We search 15 crystals of three elements for one with a volume per atom of 7.6 Å³, within 0.7 Å³, and calculate the volume per atom with PBE in the unnamed plane-wave code for one candidate at a time.

We already know the mean atomic mass of all candidates, as the following table shows.

<table>
<tr><th>candidate</th><th>mean atomic mass (u)</th></tr>
<tr><td>VRhBr2 (P6_3/mmc)</td><td>78.4</td></tr>
<tr><td>Sr2Hf2W (P3m1)</td><td>143.2</td></tr>
<tr><td>Al3B2N5 (Cm)</td><td>17.3</td></tr>
<tr><td>RbPd4N3 (P4mm)</td><td>69.1</td></tr>
<tr><td>Y4S3N2 (C2/m)</td><td>53.3</td></tr>
<tr><td>Na2LuSi (P6/mmm)</td><td>62.3</td></tr>
<tr><td>CdHgS2 (P-6m2)</td><td>94.3</td></tr>
<tr><td>Mg2SO (P6/mmm)</td><td>24.2</td></tr>
<tr><td>CoSbH4 (P6/mmm)</td><td>30.8</td></tr>
<tr><td>Ga5InP6 (P4/mmm)</td><td>54.1</td></tr>
<tr><td>Mg3ZnS4 (P-4m2)</td><td>33.3</td></tr>
<tr><td>LaY3O6 (P3m1)</td><td>50.2</td></tr>
<tr><td>Al4RuGe (P6/mmm)</td><td>46.9</td></tr>
<tr><td>Ga2InN3 (P6/mmm)</td><td>49.4</td></tr>
<tr><td>BeB2N (Cmmm)</td><td>11.2</td></tr>
</table>

Earlier results for crystals of three elements show that those with a higher mean atomic mass mostly have a larger volume per atom, and this guides the choice.

1. For CdHgS2, the first candidate, we get 27.1 Å³.
2. To bring the value down, we take Mg2SO, a crystal with a lower mean atomic mass of 24.2 u. The result is 19.0 Å³.
3. We are above the target and move to a lower mean atomic mass: BeB2N, at 11.2 u, yields 7.5 Å³.

With this result the crystal matches 7.6 Å³, and the search stops after three runs.